I wanted to find the pressure at which ZnF2 (rutile) has a lattice parameter a of 4.684 Å, give or take 0.008 Å, and used MS2 in VASP to get there. Keep in mind that I can only compute at 0, 3, 6, 9 and 12 GPa.

I started at 0 GPa and got 4.726 Å. At this point the value is too high. Since pressure usually shortens the lattice parameters, I moved to 6 GPa, which gave 4.634 Å. Linearly, the last two runs point to about 2.7 GPa. I used 3 GPa, the nearest available setting, which comes out at 4.680 Å. That meets the target within the tolerance, after three runs.